Matching a prescribed effective hole mass within a set of crystals of space group R-3m

Among 11 crystals of space group R-3m, we search for one with an effective hole mass of 1.040 mₑ within 0.060 mₑ. Candidates are computed one by one using PBEsol in VASP.

Earlier calculations give the band gap of each candidate, as listed below.

\begin{tabular}{lr}
\hline
candidate & band gap (eV) \\
\hline
Cs2O & 0.931 \\
YSc2Al2N5 & 0.318 \\
Ti3Cd2O8 & 1.735 \\
KICl2 & 2.103 \\
RbLaSe2 & 2.164 \\
CaAs2C & 0.538 \\
Sc3Zn2GaO8 & 2.914 \\
Zr3Si3N8 & 0.957 \\
Ca2AsI & 1.359 \\
Cs2LiGaCl6 & 3.133 \\
Mg3ZnSe4 & 0.831 \\
\hline
\end{tabular}

The choice of candidates relies on a trend from earlier results for crystals of space group R-3m: a larger band gap mostly goes with a larger effective hole mass.

For YSc2Al2N5, the first candidate, the calculated effective hole mass is 0.434 mₑ. Since the value is too low, Ca2AsI is tried next, having a larger band gap of 1.359 eV. It yields 0.545 mₑ. Next is RbLaSe2, whose band gap of 2.164 eV is larger. Its result is 0.601 mₑ. A larger band gap is needed, and Sc3Zn2GaO8 (2.914 eV) is calculated next, returning 1.437 mₑ. Combining the completed calculations with the search criterion places the band gap of the sought crystal between 2.164 eV and 2.914 eV. None of the untested candidates lies within this window. Among the crystals computed so far, Sc3Zn2GaO8 came closest, with 1.437 mₑ.